This search aimed to find the biaxial strain in the (110) plane that brings the Fermi velocity of LaTe (rock salt) to 6.90 ×10⁵ m/s, within 0.01 ×10⁵ m/s. All runs used WC in SIESTA 5.4.2. The possible settings were -1.5, -0.75, 0, +0.75 and +1.5 %, and runs were restricted to these.

The search began at 0 %. The result was 6.81 ×10⁵ m/s. Because the value was too low and one run gave no direction, we made a second run at +0.75 %. It came out at 6.74 ×10⁵ m/s. The last two runs, joined by a straight line, pointed to about -0.96 %. The next run was at -0.75 %, the nearest available setting, and gave 6.84 ×10⁵ m/s. From a linear estimate through the last two runs, the target lay at about -1.65 %. We ran the nearest available setting, -1.5 %, and got 6.90 ×10⁵ m/s. This was within the tolerance, so the search ended after four runs.